### Matching a wanted transverse speed of sound within a set of crystals that contain arsenic

We look for a transverse speed of sound of 4.35 km/s, within 0.07 km/s, among 9 crystals that contain arsenic. Each candidate is calculated separately. The method is PBEsol, the program VASP.

Below is the volume per atom of each candidate, as found in earlier calculations.

| candidate | volume per atom (Å³) |
|---|---|
| Lu2VAsO8 (I-4m2) | 12.685 |
| AlGa2As2N (P3m1) | 18.339 |
| MgAs2P2 (P2_1/c) | 21.250 |
| Al5GaAsPN4 (P3) | 13.708 |
| Li2TaAsO6 (R-3) | 9.639 |
| As3N5 (Imm2) | 11.362 |
| Al4AsP3 (P-43m) | 21.049 |
| In2BSbAs2 (Imm2) | 24.267 |
| Cd2Si2Sb3As (C2) | 28.231 |

For crystals that contain arsenic, earlier results link volume per atom and transverse speed of sound. Where the volume per atom is larger, the transverse speed of sound is mostly lower. This helps us pick candidates.

We start with Al4AsP3. The result is 4.03 km/s.

This lies below the target. So we move to a smaller volume per atom. AlGa2As2N has 18.339 Å³ and gives 2.80 km/s.

This goes against our guide. The result for AlGa2As2N is further from the target. Clearly the volume per atom does not decide everything. The search goes on. Since the value is below the target, a candidate with a smaller volume per atom is chosen: Li2TaAsO6, at 9.639 Å³. Its result is 4.28 km/s.

It is within the tolerance, so the search ends with this crystal.